# Tuning the uniaxial stress of WMo3N4 (C2/m) by strain along [010] under uniaxial stress

The question addressed here is what strain along [010] under uniaxial stress gives WMo3N4 (C2/m) a uniaxial stress of 5.8 GPa, allowing a deviation of 1.0 GPa. It is answered by calculations with PET-OMat-S in UPET. Runs can be carried out at -3, -1.5, +1.5 and +3 % and at no other settings.

A first calculation at +3 % gives a value of 10.9 GPa.

The result up to this point is too high. Given that more stretching needs more tensile stress, the setting +1.5 % is taken next, and it gives 5.9 GPa. The result is within the tolerance, so no further runs are needed. The search required two runs in total.